## Identifying a crystal with a specified maximum zone-centre phonon frequency without LO shift among crystals of space group P-6m2

The maximum zone-centre phonon frequency without LO shift of 16 crystals of space group P-6m2 is calculated one candidate after another with r2SCAN in the unnamed code, until one is within 40.00 cm⁻¹ of 280.27 cm⁻¹. The following table gives the volume per atom of every candidate. These values come from earlier calculations.

| candidate | volume per atom (Å³) |
|---|---|
| WMo2C3 | 10.4 |
| BaPtSb | 29.8 |
| HfNb3N4 | 10.9 |
| ZrNb3N4 | 11.0 |
| CaZnO2 | 13.9 |
| TiSiO4 | 20.4 |
| Al3In | 18.6 |
| Cu3Ag3Sn2 | 16.6 |
| HfWSi2 | 16.3 |
| TaMo3N4 | 10.2 |
| CaAlGe | 22.8 |
| WN2 | 9.5 |
| Ti2SeS | 16.0 |
| TiAl2Rh | 15.2 |
| HfNb3C2N2 | 11.2 |
| TiNb2N3 | 10.5 |

Among crystals of space group P-6m2, a larger volume per atom has mostly gone together with a lower maximum zone-centre phonon frequency without LO shift in earlier results, and the choice was made accordingly. For the first candidate, HfWSi2, the result is 402.98 cm⁻¹. Since the value is too high, the next candidate should have a larger volume per atom. Al3In (18.6 Å³) is chosen and gives 306.20 cm⁻¹. The search ends here, as this crystal fits the target. In total, two runs were made.